Which of 11 crystals of space group P-4m2 that contain arsenic has an elastic constant C11 of 69.30 GPa, within 6.00 GPa? To find out, we calculate the elastic constant C11 with PBEsol in VASP 6.6.1, one candidate at a time. The table below collects the formation energy of each candidate, taken from earlier calculations.

\begin{tabular}{lr}
\hline
candidate & formation energy (eV/atom) \\
\hline
Al4Bi2SbAs & -0.04 \\
GaIn2As2P & -0.22 \\
ZrTiCo2As2 & -0.91 \\
Al3CuAs2Se2 & -0.51 \\
GaInBiAs & -0.04 \\
Ga2AsP & -0.35 \\
In2BiAs & -0.03 \\
Al4AsP3 & -0.53 \\
Al3CuAs2Te2 & -0.35 \\
AlGa3As2N2 & -0.41 \\
Al3GaSb2As2 & -0.24 \\
\hline
\end{tabular}

Among crystals of space group P-4m2 that contain arsenic, a higher formation energy has mostly gone together with a lower elastic constant C11 in earlier results. That helps decide which candidate to try.

ZrTiCo2As2 goes first, and its elastic constant C11 comes out at 298.28 GPa.

The value lies above the target. A crystal with a higher formation energy should help, so In2BiAs (−0.03 eV/atom) is next, giving 71.03 GPa.

That matches the target of 69.30 GPa, so this crystal is the one the search was after.